For Al2O3 (R-3c), the biaxial strain in the (0001) plane is sought at which the strain normal to the plane equals −0.483 % to within 0.090 %. The calculations use LDA in CP2K 2026.2. Only the settings -2, -1, +1 and +2 % are available for runs.

The first run, at +2 %, gives −0.912 %. As a crystal that is stretched in a plane usually gets thinner across it, and the present result is too low, the setting −1 % lies on the appropriate side. Its run gives 0.471 %. By a linear estimate from the last two runs, the target lies near +1.1 %. The closest available setting, +1 %, gives −0.461 %. The result lies within the tolerance of the target value, so the search is complete after three runs.